The goal is a volume per atom of 8.615 Å³ for SiGeO4 (Cmmm), within 0.010 Å³, by adjusting the strain along [100] under uniaxial stress. The runs below were done with PET-OMat-S+D3(BJ) in UPET 0.3.1. The set of settings is fixed at -2, -1, 0, +1 and +2 %, and runs outside that set are not possible.

The first calculation is at 0 % and yields 8.713 Å³.

Here it helps to recall that stretching a crystal usually gives it more volume. The value is currently too high, so the next run uses −2 % and gives 8.588 Å³.

The target lies between the results at −2 % and 0 %, so the next run is at −1 %, between the two. It gives 8.650 Å³.

Between the neighbouring settings −2 % and −1 % the result passes through 8.615 Å³, but neither run lands within tolerance, so no setting qualifies. The nearest is −2 %, giving 8.588 Å³. A linear estimate between the two places the target near −1.6 %.